### Finding the biaxial strain in the (001) plane that gives Ba2SrTi3O9 (P4mm) the wanted volume per atom

The question is simple to state: what biaxial strain in the (001) plane gives Ba2SrTi3O9 (P4mm) a volume per atom of 11.910 Å³, to within 0.020 Å³? Calculations with LDA in VASP 6.6.1 provide the answer. I can only run the calculation at the following settings: -0.8, 0, +0.8 and +1.6 %.

A run at +0.8 % comes first, and it yields 12.117 Å³.

My result is too high at this point. Since stretching a crystal usually gives it more volume, the next setting should be -0.8 %. It gives 11.922 Å³.

The result is close enough to the target, so I end the search after two runs.